### Selection of crystals of three elements by minimum optical phonon frequency

Which of 9 crystals of three elements has a minimum optical phonon frequency of 131 cm⁻¹, within 3 cm⁻¹? The minimum optical phonon frequency is calculated for one candidate at a time with r2SCAN in the unnamed code. The table lists the known mean atomic mass of every candidate.

```json
[
  {"candidate": "TiNi2B (Heusler)", "mean atomic mass (u)": 44.02},
  {"candidate": "YAl4N5 (C2/m)", "mean atomic mass (u)": 26.69},
  {"candidate": "Ta2IrW (P4/mmm)", "mean atomic mass (u)": 184.49},
  {"candidate": "PbSb2O6 (P-31m)", "mean atomic mass (u)": 60.75},
  {"candidate": "NbAlO4 (P-1)", "mean atomic mass (u)": 30.65},
  {"candidate": "Y2ZnPt (P4/mmm)", "mean atomic mass (u)": 109.57},
  {"candidate": "Ge2SiN4 (Cc)", "mean atomic mass (u)": 32.77},
  {"candidate": "AlGaO3 (Cm)", "mean atomic mass (u)": 28.94},
  {"candidate": "Al4NiPt3 (R3)", "mean atomic mass (u)": 93.98}
]
```

For crystals of three elements, earlier results indicate that the minimum optical phonon frequency mostly falls as the mean atomic mass rises: a higher mean atomic mass usually means a lower minimum optical phonon frequency. This informs the selection.

1. Calculation begins with YAl4N5, whose minimum optical phonon frequency is 182 cm⁻¹.
2. Too high, so the search turns to a higher mean atomic mass, choosing Y2ZnPt (109.57 u), which gives 86 cm⁻¹.
3. The last two results, joined by a straight line, point to a mean atomic mass near 70.72 u. Among those left, PbSb2O6 at 60.75 u is closest, and it gives 74 cm⁻¹.
4. PbSb2O6 moves the result away from the target, so more than mean atomic mass matters. Since the value is too low, AlGaO3 follows, with its lower mean atomic mass of 28.94 u. The result is 129 cm⁻¹.

The search ends here, as this crystal fulfils the requirement.